Among 8 crystals of space group Pmn2_1, we look for a density of states at the Fermi level of 0.22 states/eV per atom. Anything within 0.01 states/eV per atom will do. The density of states at the Fermi level comes from PBEsol calculations in VASP 6.6.1, done for one candidate after another. Each candidate's mean nearest-neighbour distance is known from earlier calculations. The table lists them.

```
candidate  mean nearest-neighbour distance (Å)
HfTiN                                   2.1225
ZrHfN                                   2.2261
HfMoN                                   2.1242
CoPtSiGe                                2.3445
HfAlN                                   2.0743
PdPtSiGe                                2.4497
Pt2SiGe                                 2.4576
CoNiB2                                  1.9428
```

For crystals of space group Pmn2_1, past results show a trend. When the mean nearest-neighbour distance is larger, the density of states at the Fermi level is mostly lower. We let this guide the search. We begin with HfMoN. Its calculated density of states at the Fermi level is 0.53 states/eV per atom. Since the value exceeds the target, the next candidate should have a larger mean nearest-neighbour distance. This is PdPtSiGe, at 2.4497 Å, which yields 0.29 states/eV per atom. Above the target, so the next candidate should have a larger mean nearest-neighbour distance. Pt2SiGe, at 2.4576 Å, gives 0.22 states/eV per atom. We have found the crystal we were looking for. The search is over.